# Selection among films with (100) faces by electron affinity

Calculations with HISS in the unnamed code, performed for one candidate at a time, were used to find which of 14 films with (100) faces has an electron affinity of 1.40 eV, within 0.10 eV. Structural relaxation had been carried out beforehand with HSE06. The band gap of each candidate, known from earlier calculations, is listed in the following table.

| candidate | crystal structure | film | band gap (eV) |
|---|---|---|---|
| SrAlGaSe4(100) | P4/nbm | 11.5 Å | 3.482 |
| Ag3AsS4(100) | Pmn2_1 | 15.5 Å | 2.686 |
| Ag2GeTeS2(100) | Imm2 | 6.2 Å | 1.688 |
| Mg2CdSeS2(100) | Cmc2_1 | 18.5 Å | 3.962 |
| BaY2NiO5(100) | Immm | 3.7 Å | 4.130 |
| Ag2SiSe3(100) | Cmc2_1 | 18.0 Å | 2.387 |
| SrS3(100) | Aea2 | 16.9 Å | 2.663 |
| GaAg2BS4(100) | I-4 | 11.0 Å | 2.543 |
| TaZn2N3(100) | Cmc2_1 | 9.7 Å | 4.001 |
| Pb7Se2S5(100) | C2/m | 8.2 Å | 1.884 |
| Ba2HfSe4(100) | I4/mmm | 7.7 Å | 1.882 |
| Sr2TiO4(100) | I4/mmm | 5.8 Å | 3.893 |
| Cd3Hg2SeS4(100) | I-4m2 | 4.2 Å | 2.622 |
| ZnP2(100) | Pna2_1 | 4.6 Å | 2.569 |

For films with (100) faces, earlier results indicate that the electron affinity is mostly smaller where the band gap is larger. This served as a guide in the search.

1. For GaAg2BS4(100), the first candidate, the calculated electron affinity is 4.11 eV.
2. Being too high, the value calls for a larger band gap. For BaY2NiO5(100), with 4.130 eV, the result is 1.39 eV.

With this result within the tolerance, the crystal meets the target of 1.40 eV, and no further candidates were examined.